The aim was to identify the strain along [001] under uniaxial stress at which ZrW3Se8 (Pmm2) has a volume per atom of 20.71 Å³, within 0.01 Å³. To this end, PBE+D3(BJ) calculations were carried out with GPAW. Only the settings -1, -0.5, 0, +0.5 and +1 % could be sampled in the calculations.

At +0.5 %, a value of 20.77 Å³ was obtained. The value obtained so far was too high. Since stretching a crystal usually gives it more volume, the search moved to −0.5 %, which gave 20.64 Å³. A straight line through the last two runs reaches the target at about +0.04 %. The nearest available setting, 0 %, gave 20.71 Å³. This is within the tolerance, and the search was therefore ended.